Search over shear strain ε_xy for a target energy above the undeformed crystal in BeTe (zinc blende)

Our aim was to locate the shear strain ε_xy at which BeTe (zinc blende) has an energy above the undeformed crystal of 5.8 meV/atom, allowing a deviation of 0.3 meV/atom, and we did this through a series of LDA calculations in the unnamed code. The calculations could only be carried out at +0.29, +0.57, +0.86, +1.14, +1.43, +1.71 and +2 %, so the answer has to be read from these settings.

A first run at +1.14 % yielded 1.9 meV/atom. Since the energy rises as the crystal is deformed further, and the value found so far was too low, the search shifted to +1.43 %, where the result was 2.9 meV/atom. The direction was right but the step was too small, so the following run went further, to +2 %, where we found 5.7 meV/atom. Since this is within the tolerance, the search was complete.

The table below lists all runs described so far, in the order in which they were made.

```
strain (%)	energy above the undeformed crystal (meV/atom)
1.14	1.9
1.43	2.9
2	5.7
```